## Adjusting the strain along [0001] under uniaxial stress to reach a target mean nearest-neighbour distance in CrWN2 (P-3m1)

In this example, the strain along [0001] under uniaxial stress is sought at which the mean nearest-neighbour distance of CrWN2 (P-3m1) reaches 2.085 Å, within 0.001 Å. The question is answered by calculations with SevenNet-l3i5 in SevenNet. Calculations can be run only at the following settings: -2, -1, 0, +1 and +2 %.

The first run is made at 0 %, and a value of 2.097 Å is obtained. A value that is too high has been obtained. As stretching a crystal usually moves its atoms apart, the next run is made at -1 %. This run yields 2.091 Å. By a linear estimate through the last two points, about -2.0 % would be needed. The run is therefore made at -2 %, the nearest available setting, and gives 2.085 Å. The difference from the target, 2.085 Å, is now within the tolerance, so the search can be ended.